## Search among point defects in crystals that contain oxygen for a given change in volume per atom

Among 9 point defects in crystals that contain oxygen, one with a change in volume per atom of 13.4 %, within 0.1 %, is to be found. Candidates are calculated one at a time with SevenNet-l3i5 in SevenNet 0.13.0. The candidates and their distance to the site's neighbours, taken from earlier calculations:

```
candidate  crystal structure                                            defect  mean distance to neighbours (Å)
SiSn3O8                  R-3                         N-doped, cell of 24 atoms                             2.01
MgZn3O4                P-4m2                        In-doped, cell of 32 atoms                             2.10
MgZnO2                  R-3m                         F-doped, cell of 28 atoms                             2.28
LuAgO2                  R-3m                        Pb-doped, cell of 28 atoms                             2.40
BaTiO3                  Pmm2  8.33% C, +1.5% biaxial strain in the (100) plane                             2.00
Si2GeO6                   C2                                           12.5% B                             1.48
BaO                NiAs type                        Rb-doped, cell of 36 atoms                             2.95
La2O3                  P-3m1                                          11.1% Si                             3.02
HfNb3O6                  R-3                        La-doped, cell of 40 atoms                             2.36
```

The choice was guided by earlier results for point defects in crystals that contain oxygen: where the distance to the site's neighbours is larger, the change in volume per atom is mostly larger as well.

1. First candidate: In-doped MgZn3O4. Result: 2.3 %.
2. Below target, so the next candidate has a larger distance to the site's neighbours: La2O3 with 11.1% Si at 3.02 Å, giving 13.4 %.

This crystal meets the target. The search was completed in two runs.